Calculations with PBE in Quantum ESPRESSO are used to find the share of Se replaced by Te at which the lattice parameter a of ZnSe (zinc blende) comes to 5.850 Å, allowing a deviation of 0.020 Å. The available settings are restricted to 0, 25, 50, 75 and 100 %, and no intermediate values can be computed.

The first run, at 100 %, gives 6.179 Å.
The next run uses 50 % and gives 5.962 Å. It was chosen because the first run, at a setting at one end of the range, had given a value that was too high, which left only settings on one side.
According to a straight line through the last two points, the target lies at about 24 %. Of the available settings, 25 % is nearest. It yields 5.847 Å.
The deviation from the target is within the tolerance, and the search ends here.